For CdS (zinc blende), the question is which pressure gives a lattice parameter a of 5.7739 Å within 0.0100 Å. Each run is an r2SCAN calculation in VASP. Calculations are available only at 0, 2, 4 and 8 GPa.

A first calculation at 0 GPa yields 5.8833 Å. The current result is too high, and pressure usually shortens the lattice parameters. The search therefore moves to 2 GPa. This gives 5.8239 Å. The last two results, joined by a straight line, point to about 3.7 GPa. At 4 GPa, the nearest setting, the result is 5.7718 Å. The result lies within the tolerance, and the search stops here.